This search looked for a crystal among 14 crystals that contain rubidium with a mean nearest-neighbour distance of 3.375 Å, within 0.040 Å. The mean nearest-neighbour distance was computed one candidate at a time, with PBE in Quantum ESPRESSO. The table below gives the mean atomic mass of every candidate, which was known before the search.

| candidate | structure | mean atomic mass (u) |
|---|---|---|
| Rb5ICl4 | P4/mmm | 69.60 |
| CsRbSr2Cl6 | Amm2 | 60.63 |
| Rb2MnAuCl6 | P-3m1 | 63.55 |
| Rb2HfCl6 | Fm-3m | 62.46 |
| Rb3NbSe4 | I-42m | 83.15 |
| RbF | CsCl type | 52.23 |
| Rb2Al2SO3 | R-3m | 38.12 |
| RbKLa2Te4 | C2/m | 114.10 |
| Rb2WI6 | Fm-3m | 124.02 |
| RbCuTe | P4/nmm | 92.20 |
| RbLaTi2O6 | P4/mmm | 41.61 |
| Cs2RbInF6 | Fm-3m | 58.01 |
| RbFeNiAs2 | I-4m2 | 69.97 |
| RbHfCuN2 | P-4m2 | 71.10 |

Earlier results showed a trend for crystals that contain rubidium: those with a higher mean atomic mass mostly had a larger mean nearest-neighbour distance. This guided which candidate was tried.

The first calculation was for Rb2MnAuCl6, and the result was 2.726 Å. Since the result was below the target, I moved to a higher mean atomic mass and took RbKLa2Te4 (114.10 u). This gave 3.348 Å. The result was within the tolerance, so this crystal was the one looked for.